The search concerned NaH (rock salt): at which pressure would its bulk modulus be 34 GPa, within 2 GPa? It was carried out with PBE in Quantum ESPRESSO 7.5. No settings other than 0, 3, 6 and 12 GPa could be used for the runs.

At 6 GPa, the first calculation yielded 44 GPa.

The value was too high. Since one run alone did not indicate the direction, a second one followed at 0 GPa, giving 23 GPa.

A straight line through the last two runs reached the target at about 3.1 GPa. The nearest available setting was 3 GPa, which gave 34 GPa.

This lay within the tolerance of the target, and the search ended there after three runs.